Calculations with PBEsol, carried out in VASP 6.6.1, are used to find the biaxial strain in the (100) plane that brings the volume per atom of In3Au2Pd (Cmmm) to 20.606 Å³, within 0.030 Å³. The data cover the settings -3, -2, -1 and 0 % and no others.

A first calculation at 0 % returns 21.042 Å³. So far the result is too high, and stretching a crystal usually gives it more volume. The search therefore moves to -2 %, which gives 20.600 Å³. The search is complete after two runs, since the result lies within the tolerance. Interpolation between the runs places an exact 20.606 Å³ at roughly -1.97 %.